For Ti2NbCN2 (P-3m1), the biaxial strain in the (0001) plane giving a mean nearest-neighbour distance of 2.1121 Å (within 0.0020 Å) is determined by PBEsol calculations in Quantum ESPRESSO. The available settings are limited to -4.5, -3, -1.5 and 0 %.

We start at 0 % and obtain 2.1380 Å. The result so far is too high. The search continues on the side indicated by the fact that stretching a crystal usually moves its atoms apart, with -1.5 % giving 2.1240 Å. A linear estimate from the last two runs gives about -2.8 %. The closest setting available is -3 %, which yields 2.1119 Å. With the target of 2.1121 Å met within tolerance, no further run is needed. The search took three runs.